Which of 11 crystals that contain copper has a minimum optical phonon frequency of 139 cm⁻¹, give or take 4 cm⁻¹? To answer this, we calculate the minimum optical phonon frequency of one candidate after another, using PBEsol in the unnamed code. Before starting, we gather the bulk modulus of each candidate from earlier calculations in the following table.

```
candidate              bulk modulus (GPa)
AlCuAg (half-Heusler)                 101
Ba2CuO2F (R-3m)                        50
In7CuAu4 (P-43m)                       75
TaCu3S4 (I-42m)                        93
CaCuBi (Pnma)                          55
InCuPd2 (P3m1)                        139
Sr2Cu2SeSF2 (P4mm)                     71
Al4CuIr (I422)                        138
Ti2CuMo (P4/mmm)                      157
Al3CuPt (P3m1)                        135
AlCu2Pt (I-4m2)                       187
```

The choice of candidates is guided by earlier results for crystals that contain copper, in which a higher bulk modulus mostly comes with a higher minimum optical phonon frequency.

The first candidate is TaCu3S4, and the calculation gives 61 cm⁻¹.

Because the value is below the target, we look for a higher bulk modulus and take Ti2CuMo (157 GPa). Its result is 138 cm⁻¹.

With this result the search is over, because this crystal is the one being sought.